## Band gap across crystals of space group Amm2 and the search for a target value

Using revPBE in GPAW 26.7.0, the band gap of 11 crystals of space group Amm2 is calculated one at a time until one comes to 2.11 eV, within 0.10 eV. These values were computed on structures that had already been relaxed with PBEsol. We already know the mean atomic mass of all the candidates. They are listed here:

```
candidate,mean atomic mass (u)
PbZrO3,69.28
NbSe2F,67.46
SnH5CI3N2,45.37
SnH5CN2Cl3,22.51
MgZn3Se2S2,55.31
K3TaNbSbO9,43.79
BaTiO3,46.64
HgSn3Te3Se,127.31
Au2BrCl,127.32
Ge3Pb4C,132.34
TiTaNb2Ru4,102.36
```

What helps here is that, for crystals of space group Amm2, earlier results show a higher mean atomic mass mostly going with a smaller band gap. I picked candidates on that basis.

First came K3TaNbSbO9. Its band gap came out at 2.43 eV. Too high, so the search moved to a higher mean atomic mass. The next candidate, MgZn3Se2S2 with 55.31 u, gave 1.91 eV. A straight line through the last two results puts the target at a mean atomic mass of about 50.88 u. Of the candidates left, BaTiO3 comes nearest, at 46.64 u, and it gave 2.10 eV. That matches the target of 2.11 eV within the tolerance, so this is the crystal I was looking for. It took three runs to find it.